At which share of Ga replaced by Al does the mean nearest-neighbour distance of Ga2AsN (P-4m2) come to 2.164 Å, within 0.004 Å? The following runs with SevenNet-0 in SevenNet settle this. The available settings are 0, 25, 50 and 100 %. Calculations at any other setting cannot be requested.

We start at 50 % and obtain 2.082 Å.

This is below the target, and one run does not show which way to go, so a second run is made at 100 %. It gives 2.080 Å.

The result moved away from the target. A run on the other side, at 0 %, gives 2.165 Å.

This meets the target within the tolerance, and the search is complete after three runs.